Which of the 12 crystals that contain nitrogen reaches a density of 4.6 g/cm³, within 0.3 g/cm³? The candidates are calculated in turn with PBE, using the unnamed plane-wave code. The table below lists the candidates together with their mean atomic mass, which is already known.

```
candidate   structure  mean atomic mass (u)
YGaInN3            Cc                 52.58
YScInN3          Imm2                 48.45
Hf2NbN3        I4/mmm                 81.98
ScGaIn2N4          Cm                 50.04
HfTaCN           P3m1                 96.36
Nb4VN5         I4/mmm                 49.26
ScHfN2         P4/mmm                 62.87
ZrHfCN            R3m                 73.93
Al2Ga3InN6      P-4m2                 38.50
Sr6SeCN2       P4/mmm                 64.47
Zr3CN2           C2/m                 52.28
Sc7GaN8          C2/m                 31.03
```

In earlier results for crystals that contain nitrogen, the mean atomic mass and the density mostly rise together: a higher mean atomic mass goes with a higher density. This is used to select the next candidate.

We begin with HfTaCN, which gives 13.5 g/cm³. The value is above the target, which points to a lower mean atomic mass. Accordingly, Al2Ga3InN6 (mean atomic mass 38.50 u) is calculated and gives 5.3 g/cm³. A straight line through the last two results puts the target at a mean atomic mass of about 33.56 u. Of the remaining candidates, Sc7GaN8 comes nearest (31.03 u), and it gives 4.6 g/cm³. This agrees with the target of 4.6 g/cm³ within the tolerance, which identifies the crystal sought after three runs.